# Exercise: matching a minimum direct gap within a set of crystals of four elements

Using VASP 6.6.1 and PBEsol, the minimum direct gap of 11 crystals of four elements is calculated candidate by candidate until one reaches 2.4 eV within 0.2 eV. From earlier calculations we already have the mean nearest-neighbour distance for every candidate:

| candidate | structure | mean nearest-neighbour distance (Å) |
|---|---|---|
| LiInSn2O6 | R3 | 2.06 |
| Zr2HfTiO8 | R3m | 2.12 |
| YSc2AlN4 | I4/mmm | 2.14 |
| AlGa2InSb4 | Pm | 2.67 |
| Cs2S3N2O3 | Pm | 1.79 |
| Al2GaIn3P6 | P3m1 | 2.43 |
| Sc3Al2InN6 | C2 | 2.12 |
| YSc2GaN4 | Cmmm | 2.22 |
| CaH12Cl2O6 | P321 | 1.17 |
| Rb6CuAuO2 | P-6m2 | 2.87 |
| HfSi2GeO8 | C2 | 1.66 |

To guide the choice, we use a trend from earlier results for crystals of four elements: those with a larger mean nearest-neighbour distance mostly have a smaller minimum direct gap.

Starting with YSc2AlN4, the calculation gives a minimum direct gap of 0.3 eV. As the value falls short of the target, the next candidate should have a smaller mean nearest-neighbour distance. This is Cs2S3N2O3, at 1.79 Å, which gives 1.3 eV. Too low, then. Next is HfSi2GeO8, whose mean nearest-neighbour distance of 1.66 Å is smaller, and it yields 4.5 eV. Here the search ends without a result. By the rule that guided it and the outcome of the three runs, the wanted mean nearest-neighbour distance lies between 1.66 Å and 1.79 Å. Since none of the untried candidates falls in that interval, there is nothing left to compute. The closest value obtained was 1.3 eV, for Cs2S3N2O3.